Search across crystals of space group Fm-3m for a given density

Which of the 16 crystals of space group Fm-3m has a density of 5.718 g/cm³, to within 0.200 g/cm³? The density is calculated for one candidate at a time with PBEsol in VASP.

Each candidate's mean atomic mass has already been determined and is shown in the following table.

| candidate | mean atomic mass (u) |
|---|---|
| Sr2PdWO6 | 56.15 |
| Cs2AgAsBr6 | 92.80 |
| Ca2RuBiO6 | 48.62 |
| Zr3V | 81.15 |
| LaNbPb2O6 | 74.22 |
| Cs2KYCl6 | 60.65 |
| Ba2FeMoO6 | 52.24 |
| MgMn6InC2 | 49.28 |
| K2TeCl6 | 46.50 |
| VCr3 | 51.73 |
| HfVF6 | 42.93 |
| Rb2KGaF6 | 39.37 |
| Bi3Sb | 187.17 |
| LaTaSn2O6 | 65.33 |
| CaPb2TeO6 | 67.81 |
| Ba2MgSO6 | 42.70 |

Earlier results for crystals of space group Fm-3m show that those with a higher mean atomic mass mostly have a higher density, and this guides the choice of the next candidate. The search starts with Ba2FeMoO6. Its density comes out at 6.669 g/cm³. As the value exceeds the target, a crystal with a lower mean atomic mass is chosen next. This is Rb2KGaF6, at 39.37 u, and the result is 3.844 g/cm³. A straight line through the last two results puts the target at a mean atomic mass of about 47.91 u. Of the remaining candidates, Ca2RuBiO6 comes closest (48.62 u), and it gives 5.688 g/cm³. With this result inside the tolerance, the crystal sought has been found.